## Searching films that contain gallium for a specified electron affinity

Among 11 films that contain gallium, one with an electron affinity of 4.67 eV to within 0.02 eV is sought. Candidates are calculated one after another, using revTPSS in VASP 6.6.1. Before these calculations, all structures were relaxed with PBEsol. The band gap of each candidate is known from earlier calculations and is listed below.

| candidate | crystal structure | film | band gap (eV) |
|---|---|---|---|
| GaAs(110) | zinc blende | 4.0 Å | 1.613 |
| GaIn4As4P(100) | I-4m2 | 8.4 Å | 1.027 |
| AlGa2SbAs2(100) | Imm2 | 4.1 Å | 1.131 |
| GaHO2(010) | Pnma | 6.0 Å | 3.160 |
| Al4Ga3In2N9(010) | – | 14 Å, In at the surface | 0.326 |
| Ga3In2SbAs4(010) | Cm | 6.3 Å | 0.234 |
| GaInSb2(11-20) | – | 9 Å, Sb at the surface | 0.953 |
| GaInAs2(11-20) | R3m | 8.3 Å | 1.091 |
| Ga2InAsP2(010) | Imm2 | 8.0 Å | 0.836 |
| Ga5As2P3(11-20) | R3m | 3.9 Å | 1.740 |
| AlGaInSb3(11-20) | P3m1 | 8.9 Å | 0.707 |

Earlier results show that for films that contain gallium the electron affinity is mostly smaller when the band gap is larger. The choice of candidates follows this trend.

Starting with AlGa2SbAs2(100), the calculated electron affinity is 3.88 eV.

The result is too low. The next candidate therefore has a smaller band gap: Al4Ga3In2N9(010), at 0.326 eV, which gives 4.14 eV.

With the value too low, the next choice is Ga3In2SbAs4(010), whose band gap of 0.234 eV is smaller. The calculation gives 4.68 eV.

The result agrees with the target of 4.67 eV within the tolerance, and this crystal is therefore the one that was sought.